We look for the crystal among 9 crystals that contain vanadium whose band gap is 2.776 eV, within 0.070 eV, and calculate the band gap of one candidate at a time with mBJ in VASP 6.6.1. A prior relaxation with r2SCAN supplies the crystal structures for these calculations. The table below lists the mean atomic mass of each candidate, which is already known.

```
candidate  structure  mean atomic mass (u)
NbVO5             Cm                  32.0
NbVO5           C2/m                  32.0
Lu2VAsS8       I-4m2                  61.0
LuV2BiO8         I-4                  51.2
TaVAl2O8         I-4                  34.5
CaNbVO6           Cm                  31.1
BiVO4           Cmmm                  54.0
VInO4           P2/c                  38.3
VAlO4           Cmcm                  23.7
```

Earlier results for crystals that contain vanadium show that those with a higher mean atomic mass mostly have a smaller band gap, and this guides the choice of the next candidate.

First in line is CaNbVO6, with a calculated band gap of 3.049 eV. Too high, so we pick a crystal with a higher mean atomic mass. The choice is TaVAl2O8, at 34.5 u, which gives 2.740 eV. With this result, the search has found the crystal it looks for.